To determine the pressure that gives Rb2SrSnIBr5 (Pmmm) a lattice parameter c of 11.525 Å (within 0.020 Å), I performed calculations with PBEsol in VASP 6.6.1. Calculations are available only at the following settings: 0, 0.5, 1 and 2 GPa.

I started the search at 2 GPa, where the value comes out as 11.331 Å. The search has so far produced a value that is too low. As pressure usually shortens the lattice parameters, the setting to try next is 0.5 GPa. Its result is 11.558 Å.

Because 0.5 GPa and 2 GPa give results on opposite sides of the target, I next ran at 1 GPa, which lies between them, and found 11.475 Å. The search ends without a setting that satisfies the tolerance. I find the target of 11.525 Å enclosed by the results of the neighbouring settings 0.5 GPa and 1 GPa, yet both miss it by too much. The closest result is 11.558 Å, for 0.5 GPa. Interpolating linearly between the two, I estimate that the target would be reached at about 0.70 GPa.